### Worked example: searching crystals that contain boron for a target density

Here is a search problem. Which of these 11 crystals that contain boron has a density of 2.78 g/cm³ to within 0.20 g/cm³? We answer it with VASP at the PBE level, one candidate after another.

For every candidate the mean atomic mass is already known. Here it is:

| candidate | structure | mean atomic mass (u) |
|---|---|---|
| Yb3BP3 | Pm-3m | 89.0 |
| BF | P4/mmm | 14.9 |
| SrB | R-3m | 49.2 |
| Si2B | CdI2 type | 22.3 |
| BeB2C2 | Pmmn | 10.9 |
| Zn2BF | Cmmm | 40.1 |
| AuBCl3 | cubic perovskite | 62.8 |
| Be3B | P-6m2 | 9.5 |
| RhBSe3 | cubic perovskite | 70.1 |
| B2BiN | P-4m2 | 61.2 |
| B3O | I4/mmm | 12.1 |

For crystals that contain boron, earlier results show the mean atomic mass and the density mostly rising together, so a higher mean atomic mass suggests a higher density. That guides our choice. We start with Si2B, which gives 3.08 g/cm³. Too high a result points to a lower mean atomic mass, and B3O, at 12.1 u, is calculated next, yielding 2.78 g/cm³. That matches the target of 2.78 g/cm³, so the search ends with this crystal.